We look for the biaxial strain in the (001) plane that brings the volume per atom of Ta2SbAsO8 (P1) to 12.961 Å³, to within 0.030 Å³, calculating with PBEsol in SIESTA. Calculations were possible only at -1.5, -0.75, 0, +0.75 and +1.5 %.

At +1.5 %, the first calculation gives 13.070 Å³. The value so far is too high. Since stretching a crystal usually gives it more volume, the next setting should lie on the side that corrects this, so we try +0.75 %, which gives 12.940 Å³. With this result inside the tolerance, we can stop the search. Between the runs, an interpolation gives about +0.871 % for exactly 12.961 Å³.